### Screening of crystals that contain oxygen for a target band gap

Among 11 crystals that contain oxygen, a crystal with a band gap of 1.90 eV ± 0.10 eV is sought. Candidates are calculated one by one with PBEsol in the unnamed code.

Each candidate is listed with its mean atomic mass, which is already known.

| candidate | structure | mean atomic mass (u) |
|---|---|---|
| SrSnO3 | I4/mcm | 50.9 |
| BaRuO3 | cubic perovskite | 57.3 |
| ZnO | Cm | 40.7 |
| K2MoO4 | C2/m | 34.0 |
| BaSrTi2O6 | Amm2 | 41.7 |
| CrOCl | Pmmn | 34.5 |
| RbOH | P2_1/m | 34.2 |
| CdTiO3 | R-3 | 41.7 |
| Mg5Cd3O8 | R-3m | 36.7 |
| AlGa3O6 | R3 | 33.2 |
| LaMnO3 | R-3c | 48.4 |

Trend for crystals that contain oxygen from earlier results: higher mean atomic mass, mostly smaller band gap. The search follows this trend.

Run 1: RbOH, band gap 3.20 eV. Too high. Moving to a higher mean atomic mass, BaSrTi2O6 (41.7 u) is calculated next and gives 1.86 eV. This meets the target within the tolerance, and the search among the crystals ends here.